**Finding the pressure that gives K2ZrWO6 (P4/mmm) a chosen mean nearest-neighbour distance**

Here the task is to find the pressure that brings the mean nearest-neighbour distance of K2ZrWO6 (P4/mmm) to 2.110 Å, with a tolerance of 0.002 Å. The runs are done with PET-OMat-S in UPET 0.3.1. For this question I work with the settings 0, 3, 6, 9 and 12 GPa only, because those are the ones at which a run can be done.

My first calculation is at 0 GPa. It gives 2.152 Å.

The current result is too high. I use the fact that pressure usually brings the atoms closer together, so 6 GPa is the natural next step. It gives 2.130 Å.

A straight line through the last two runs reaches the target at about 11.5 GPa. The nearest setting available is 12 GPa, which gives 2.110 Å.

That meets the target 2.110 Å within the tolerance, and I stop.